Which of 8 crystals of space group P2/c that contain oxygen has a formation energy of -1.675 eV/atom, within 0.050 eV/atom? We calculate the formation energy for one candidate at a time with PBEsol in GPAW 26.7.0. The table below shows the volume per atom of each candidate, as found in earlier calculations.

| candidate | volume per atom (Å³) |
|---|---|
| YTaO4 | 12.06 |
| HfGeO4 | 12.24 |
| NbInO4 | 11.97 |
| TaAlO4 | 10.11 |
| ZrGe3O8 | 11.47 |
| NiWO4 | 10.39 |
| ScTaO4 | 11.57 |
| LaTaO4 | 13.59 |

A guide for crystals of space group P2/c that contain oxygen: when the volume per atom is larger, the formation energy is mostly lower. Earlier results show this.

The first candidate is HfGeO4. Its formation energy comes out as -2.535 eV/atom.

The result falls short of the target, so a smaller volume per atom is needed. NiWO4 has 10.39 Å³ and gives -1.701 eV/atom.

The target was -1.675 eV/atom, and this crystal meets it. We stop after two runs.